At which pressure does the minimum direct gap of ZnO (wurtzite) come to 2.753 eV, within 0.009 eV? This was determined from HSE06@PBE calculations performed in GPAW. Structural relaxation had been performed separately, using PBEsol, before the properties were calculated. Runs are available at 0, 4, 8 and 12 GPa and at no other settings.

At 0 GPa, the initial run gave a value of 2.578 eV. An extreme setting was used for the first run, and its value fell short of the target. The remaining candidates therefore all lay to one side of it. Moving to 8 GPa gave 2.704 eV. A straight line through the last two points reaches the target at about 11.1 GPa. The nearest available setting is 12 GPa, which gave 2.759 eV. The result is within the tolerance, and no further runs were needed. In total the search took three runs.

The table below lists all runs described above in the order in which they were carried out.

```
pressure (GPa)	minimum direct gap (eV)
0	2.578
8	2.704
12	2.759
```